Determination of the thickness of a film with (111) faces that sets the mean nearest-neighbour distance of Ta (bcc)

Target: a mean nearest-neighbour distance of 2.7075 Å for Ta (bcc), within 0.0070 Å. Parameter: thickness of a film with (111) faces. Method: spline MEAM in LAMMPS. Calculations are available only at the following settings: 4.7, 7.6, 10.4 and 13.3 Å.

At 10.4 Å, the calculated value is 2.6698 Å. As the value is too low and one run gives no direction, a second calculation is performed at 4.7 Å, with the result 2.5685 Å. Direction incorrect. The next run at 13.3 Å, on the other side, gives 2.7042 Å. This is within the tolerance, and the search ends.